The task was to find the biaxial strain in the (11-20) plane at which the density of W4MoAs4C (P3m1) reached 12.880 g/cm³, within 0.010 g/cm³. This was determined with PBE calculations in CP2K 2026.2. The available runs covered -2.25, -1.5, -0.75 and 0 %, and nothing in between or beyond.

The search started at −0.75 %, which gave 12.692 g/cm³. The last result was too low. The next setting, −1.5 %, was chosen on the side indicated by the fact that stretching a crystal usually lowers its density. It gave 12.789 g/cm³. A linear estimate from the last two results put the target at about −2.20 %. The run was made at −2.25 %, the closest setting, and gave 12.880 g/cm³. The tolerance was met, and the search ended here.